Among crystals of space group P2: a crystal with a specified effective hole mass

The aim is to find, among 14 crystals of space group P2, one with an effective hole mass of 0.782 mₑ, to within 0.090 mₑ. The effective hole mass is calculated with PBE in GPAW 26.7.0, one candidate at a time.

For each candidate, the minimum direct gap from earlier calculations is as follows.

| candidate | minimum direct gap (eV) |
|---|---|
| SiGePbO6 | 1.6 |
| SiSnSe4 | 1.0 |
| LuScTa2O8 | 4.0 |
| Lu2TaNbO8 | 3.7 |
| HfSiGeSe6 | 0.7 |
| YTaNbAlO8 | 3.5 |
| Y2TaNbO8 | 3.8 |
| CaHfTa2O8 | 4.1 |
| TiSiS4 | 1.0 |
| CdHgTeS | 0.4 |
| TiSiSe4 | 0.5 |
| LaLuTa2O8 | 4.2 |
| ZrHf2SiO8 | 3.9 |
| LuYTa2O8 | 4.4 |

In crystals of space group P2, as earlier results show, a larger effective hole mass mostly accompanies a larger minimum direct gap. The search uses this as a guide.

1. A first calculation, for Lu2TaNbO8, gives 1.966 mₑ.
2. Above target. Next is SiGePbO6, whose minimum direct gap is smaller, at 1.6 eV. It returns 3.104 mₑ.
3. Contrary to the rule of thumb, the result for SiGePbO6 moves away from the target, so the minimum direct gap is only a rough guide. The search continues. As the value is above the target, CdHgTeS is chosen next for its smaller minimum direct gap of 0.4 eV. It yields 0.545 mₑ.
4. Drawing a straight line through the last two points gives a minimum direct gap of roughly 0.5 eV. Nearest among the rest is TiSiSe4 (0.5 eV), yielding 0.797 mₑ.

The search ends with this crystal, which meets the target after four runs.